Question: at which thickness of a film with (001) faces does the band gap of AlN (rock salt) reach 3.393 eV, within 0.009 eV? Answered with PBE calculations in FLEUR. Structures were relaxed beforehand with PBEsol. The available settings are 6.1, 8.1, 10.1 and 12.2 Å, and no runs can be made at other values.

Run 1 at 6.1 Å yields 3.268 eV.

With the first run at one end of the range and its value too low, there is only one direction left to search. 8.1 Å comes next and yields 3.392 eV.

That lies close enough to the target of 3.393 eV, and the search stops here after two runs.